Picking one of the crystals of space group R3m by its minimum direct gap

Which of 14 crystals of space group R3m has a minimum direct gap of 2.19 eV, give or take 0.07 eV? To answer this, we calculate the minimum direct gap of one candidate after another, using PBEsol in Quantum ESPRESSO 7.5. Earlier calculations already give the volume per atom for each candidate, as listed in the following table.

```
candidate,volume per atom (Å³)
Rb2SI3Br3,34.4
NaAgBrCl,22.8
Si11Ge3,20.6
Zn4CdTe5,29.2
GePbTeSe,27.2
InCdPS,25.0
KIO3,17.1
Hf4NiPt3Ge4,18.4
ZnTe,28.0
CdPbTe2,39.7
AlSiP,20.4
BePb3SeS3,27.4
ZnBe3Se2S2,16.8
Cd5Te4Se,33.1
```

The choice of candidates is guided by earlier results for crystals of space group R3m, in which a larger volume per atom mostly comes with a smaller minimum direct gap.

The calculation for GePbTeSe, our first candidate, yields 0.38 eV. That falls short of the target, so we move to ZnBe3Se2S2, which has a smaller volume per atom of 16.8 Å³. The calculation gives 2.64 eV. From the last two results, a linear estimate gives a volume per atom of roughly 18.9 Å³. Among the candidates left, Hf4NiPt3Ge4 is nearest with 18.4 Å³. The result is 1.31 eV. A straight line through the last two results puts the target at a volume per atom of about 17.3 Å³. Of the candidates left, KIO3 is closest, at 17.1 Å³. It gives 2.14 eV. This crystal is therefore the one we were looking for, and the search ends here.